Searching crystals of four elements for a target elastic constant C12

Among 10 crystals of four elements, we search for an elastic constant C12 of 43.7 GPa, with a tolerance of 5.0 GPa. The elastic constant C12 is calculated for one candidate after another, with PET-OMat-S in UPET. The table below lists the volume per atom of each candidate. These values come from earlier calculations.

| candidate | structure | volume per atom (Å³) |
|---|---|---|
| CoCu2GeTe4 | I-42m | 26.66 |
| Mn6FePtN2 | P4/mmm | 11.52 |
| Ta2CrWN2 | P4mm | 11.92 |
| CoPd3Si2Ge2 | P4mm | 14.47 |
| Gd2AlCo2As | P4mm | 19.21 |
| ZnCd3SeS3 | P3m1 | 25.54 |
| MnFeCo3Pd3 | R-3m | 13.18 |
| Al2In3Sb4As | R3m | 32.51 |
| Si2GeSnC2 | P3m1 | 15.77 |
| TiFe2RuO6 | R3 | 10.72 |

The choice was guided by earlier results for crystals of four elements. In that group, those with a larger volume per atom mostly have a lower elastic constant C12.

We start with CoCu2GeTe4. The result is 33.6 GPa. This is too low. So we pick a crystal with a smaller volume per atom: ZnCd3SeS3, with 25.54 Å³. It gives 42.5 GPa. This result is within the tolerance, so the search is over. This is the crystal we wanted.